The question is which of 9 crystals of four elements reaches a longitudinal speed of sound of 3.9 km/s, within 0.1 km/s. I compute the candidates one by one with PBEsol in GPAW.

For each candidate, the volume per atom is available from earlier calculations:

| candidate | structure | volume per atom (Å³) |
|---|---|---|
| TiAlWMo | P4mm | 15.46 |
| MgCdHgTe3 | P3m1 | 33.89 |
| CdGeCS | Pmm2 | 17.59 |
| AlIn2As2P | Imm2 | 25.23 |
| CsPbI2Cl | Pmmm | 42.16 |
| Hf2GeSnO8 | P2/m | 11.70 |
| MgHgSn2As4 | I-4 | 27.83 |
| YAgSO | Pmm2 | 17.85 |
| Ti3Nb3SiGe2 | P-62m | 15.89 |

In earlier results for crystals of four elements, the longitudinal speed of sound mostly falls as the volume per atom rises, so a larger volume per atom points to a lower longitudinal speed of sound. I picked candidates on that basis.

AlIn2As2P comes first, and its longitudinal speed of sound is 4.8 km/s.

The result is too high. I move to a larger volume per atom and try MgCdHgTe3 (33.89 Å³), which gives 3.1 km/s.

Drawing a straight line through the last two results, I expect the target at a volume per atom of about 29.81 Å³. MgHgSn2As4, with 27.83 Å³, is nearest and gives 3.8 km/s.

It matches the target of 3.9 km/s, so the search ends with this crystal.